# Al5BN6 (P3m1): the pressure required for a given minimum direct gap

The pressure at which the minimum direct gap of Al5BN6 (P3m1) reaches 6.34 eV, within 0.02 eV, was determined by calculations with PBE0@PBE in GPAW. Structural relaxation had been carried out beforehand with r2SCAN. The answer has to be looked for among 0, 2.5, 5, 7.5 and 10 GPa, since runs are possible at these settings only.

The first run, at 0 GPa, gave 6.24 eV.

Since the first run already used an extreme setting and its value came out too low, the search could only continue in one direction. The next run was made at 2.5 GPa, which gave 6.35 eV.

The tolerance is met by this value, so the search was concluded.

From interpolation between the runs, about 2.27 GPa would be needed for exactly 6.34 eV.